Screening crystals that contain tin for a target band gap

We search 13 crystals that contain tin for a band gap of 2.4 eV, within 0.1 eV, with one r2SCAN calculation in GPAW per candidate.

Earlier calculations give the following values of formation energy for the candidates.

| candidate | formation energy (eV/atom) |
|---|---|
| Cs2SnBr6 (Fm-3m) | -1.58 |
| Y4Hf2TiSnO14 (C2/m) | -3.55 |
| Ag2AuSn (P3m1) | 0.11 |
| TiGe2SnO6 (Fm-3m) | -1.58 |
| HfSn3Se8 (Pm-3m) | -0.25 |
| Si3Sn4Pb (Pmm2) | 0.19 |
| HfSn3S8 (R-3m) | -0.80 |
| Ni3Sn2Bi2 (C2/m) | 0.00 |
| NiSnO3 (R3c) | -1.56 |
| Cd2Sn2TeS3 (Pmmm) | -0.46 |
| Ba2ZrSnO6 (P4/mmm) | -3.03 |
| NaLaSn2O6 (P4/mmm) | -2.33 |
| NbGeSnC (P3m1) | 0.62 |

Since earlier results for crystals that contain tin show that a higher formation energy mostly goes with a smaller band gap, the choice follows this trend.

We start with TiGe2SnO6, whose band gap comes out as 2.2 eV.

This is too low, so a crystal with a lower formation energy follows: NaLaSn2O6 (-2.33 eV/atom), which gives 2.5 eV.

The search therefore ends here, with this crystal as the one sought.